The question here is at which pressure the change in volume per atom of Li2Se (antifluorite) reaches -4.87 %, within 0.50 %. We answer it with PBEsol calculations in SIESTA 5.4.2. The available settings are 2, 4, 6 and 8 GPa, and no others can be run.

The first result, at 6 GPa, is -12.10 %. The value is too low, but one run does not show the direction. We try 2 GPa next and get -4.90 %. That meets the target: at 2 GPa we get -4.90 %, close enough to -4.87 %. It took two runs in total.